For Zr2AuBiO6 (P4/mmm), we look for the pressure that brings the lattice parameter a to 4.004 Å, within 0.003 Å. The runs are done with PBEsol in GPAW 26.7.0. Runs can only be done at 0, 1.5, 3 and 6 GPa. Nothing in between is available.

A first run at 0 GPa gives a value of 4.019 Å.

We know that pressure usually shortens the lattice parameters. With the value so far too high, the next setting to try is 1.5 GPa. It gives 4.005 Å.

The target of 4.004 Å is met within the tolerance, and the search finishes after two runs.